The question is which of 16 crystals that contain selenium has a longitudinal speed of sound of 4.028 km/s, to within 0.040 km/s. Candidates are calculated one after the other with PET-OMAD-S in UPET. Earlier calculations give the volume per atom of each candidate. The values are listed below.

| candidate | structure | volume per atom (Å³) |
|---|---|---|
| NaLiSe | half-Heusler | 22.17 |
| Mg2SeS | P-4m2 | 24.29 |
| TlCd2AgSe4 | I-42m | 28.26 |
| Sn4TeSe2S | C2/m | 26.71 |
| MgScSe2I | I-4m2 | 28.85 |
| Zn3HgSe4 | P3m1 | 23.88 |
| ZnCd4Se4S | Cm | 26.11 |
| Pb4TeSe3 | Pm-3m | 29.85 |
| In3CuSb2Se2 | P-4m2 | 28.98 |
| Sb4Te3Se3 | C2/m | 29.26 |
| Cd2Hg6SeS7 | Cm | 25.58 |
| AlInHgSe4 | I-4 | 27.08 |
| MgZnCd8Se10 | Pm | 27.35 |
| Mg2Zn3Te3Se2 | R3m | 27.40 |
| MgIn4CdSe8 | F-43m | 26.00 |
| NaInSe2 | R-3m | 23.83 |

In crystals that contain selenium, the longitudinal speed of sound and the volume per atom have mostly varied in opposite directions in earlier results. The search relies on this tendency when choosing candidates. The search starts with MgScSe2I, which gives 3.882 km/s. The result is below the target. Moving to a smaller volume per atom leads to TlCd2AgSe4, whose volume per atom is 28.26 Å³. The calculation gives 3.341 km/s. With TlCd2AgSe4, the value moved away from the target instead of toward it. The volume per atom does not account for everything. The search is continued. Since the result is too low, a candidate with a smaller volume per atom is chosen. Cd2Hg6SeS7 has a volume per atom of 25.58 Å³ and gives 3.286 km/s. Contrary to the expected trend, Cd2Hg6SeS7 takes the value further from the target. This shows that the volume per atom is not the only factor. The search continues. Since the result is too low, a candidate with a smaller volume per atom is chosen. NaLiSe has a volume per atom of 22.17 Å³ and gives 4.026 km/s. With this result the sought crystal is found. The search is complete.